Which crystal should we pick? The candidates are 13 crystals that contain titanium. The goal is a formation energy of -0.7365 eV/atom, within 0.1000 eV/atom. We compute the formation energy of each candidate separately, with PBEsol in the unnamed code. From earlier calculations, we have the following values of mean nearest-neighbour distance.

```
candidate	mean nearest-neighbour distance (Å)
Ti5V3O16 (P1)	1.8505
TiAl (WC type)	2.8337
Mg2TiGeO6 (C2/m)	1.9465
TiVO4 (Pnc2)	1.8540
TiCoGe (P-62m)	2.4376
Ti3Co2Cu (P4/mmm)	2.5552
Pr2TiCoO6 (Fm-3m)	2.0445
Zr2TiGeO8 (I-4)	1.8676
Ti3Pd (Pm-3n)	2.5714
Ti6Ta5NbAl12 (I4/mmm)	2.8034
SrTi2PbO6 (P4mm)	2.0477
SrCaTi2O6 (R3)	1.9767
TiVSiGe (Cmm2)	2.4966
```

For crystals that contain titanium, past results show a trend. When the mean nearest-neighbour distance is larger, the formation energy is mostly higher as well. We let this guide the search.

First up: TiVO4. We get a formation energy of -2.7422 eV/atom.

To bring the value up, the next candidate has a larger mean nearest-neighbour distance: TiCoGe (2.4376 Å). The result is -0.6732 eV/atom.

We have found the crystal we were looking for. The search is over.